There are 8 films that contain silicon. We need one with a work function of 3.88 eV within 0.02 eV. Each candidate is run separately with r2SCAN in VASP 6.6.1. The table lists the mean nearest-neighbour distance for each candidate, from earlier calculations.

| candidate | crystal structure | film | mean nearest-neighbour distance (Å) |
|---|---|---|---|
| NiPtSiGe(010) | P2_1/m | 3.5 Å | 2.27 |
| Nb2MoSi6(001) | C222 | 19.6 Å | 2.55 |
| HfMo2Si6(001) | C222 | 6.5 Å | 2.52 |
| NiPtSi2(100) | Pmn2_1 | 3.5 Å | 2.22 |
| CoNiSi3Ge(11-20) | R3m | 7.6 Å | 2.32 |
| ZrSiS(100) | P4/nmm | 8.9 Å | 2.56 |
| TiTaSi4(100) | C2/m | 20.4 Å | 2.51 |
| PtRuSiGe(001) | P2_1 | 9.9 Å | 2.37 |

Guide for the choice: among films that contain silicon, a larger mean nearest-neighbour distance has mostly come with a smaller work function in earlier results.

CoNiSi3Ge(11-20) is calculated first and gives 5.00 eV. Too high, so we look for a larger mean nearest-neighbour distance. Nb2MoSi6(001) has 2.55 Å. It gives 3.88 eV. This is the crystal that was looked for. The search ends after two runs.